The task is to find the pressure that brings the lattice parameter c of K2TeOF4 (Cmcm) to 6.48 Å within 0.01 Å. To this end, calculations were performed with r2SCAN in VASP 6.6.1. The runs are restricted to 0, 1.5, 3 and 4.5 GPa, and no other settings are available.

The initial run was made at 0 GPa and produced 6.62 Å. The value obtained so far is too high. Since pressure usually shortens the lattice parameters, the next run was made at 3 GPa, which gives 6.48 Å. The search is therefore complete, having required two runs in total.